# A search by electron affinity among films with (11-20) faces

Among 11 films with (11-20) faces, we look for one that reaches an electron affinity of 3.29 eV, within 0.10 eV, calculating each candidate with r2SCAN in the unnamed plane-wave code. We know the band gap of each candidate from earlier calculations, and the table shows these values.

| candidate | crystal structure | film | band gap (eV) |
|---|---|---|---|
| BP(11-20) | wurtzite | 6.3 Å | 1.59 |
| GaInSb2(11-20) | R3m | 6.7 Å | 0.30 |
| LiAlO2(11-20) | R-3m | 5.6 Å | 4.22 |
| MgAlInO4(11-20) | R3m | 5.0 Å | 2.22 |
| ScAlMgO4(11-20) | R3m | 4.9 Å | 3.98 |
| Hg5Te2S3(11-20) | R3m | 6.6 Å | 1.29 |
| MgCdTe2(11-20) | P3m1 | 6.9 Å | 2.64 |
| Al2O3(11-20) | R-3c | 7.2 Å | 3.99 |
| CoAs2O6(11-20) | P-31m | 9.6 Å | 1.30 |
| CdHgTeS(11-20) | R3m | 6.5 Å | 1.28 |
| AlGaSbP(11-20) | R3m | 6.3 Å | 0.41 |

The choice follows a trend from earlier results for films with (11-20) faces: those with a larger band gap mostly have a smaller electron affinity.

A first calculation for GaInSb2(11-20) yields 4.51 eV. This is too high, so the next candidate has a larger band gap: BP(11-20), with 1.59 eV. It gives 4.28 eV. The result lies above the target. We therefore turn to MgCdTe2(11-20), whose band gap of 2.64 eV is larger, and obtain 3.24 eV. The crystal thus fulfils the condition, and the search ends after three runs.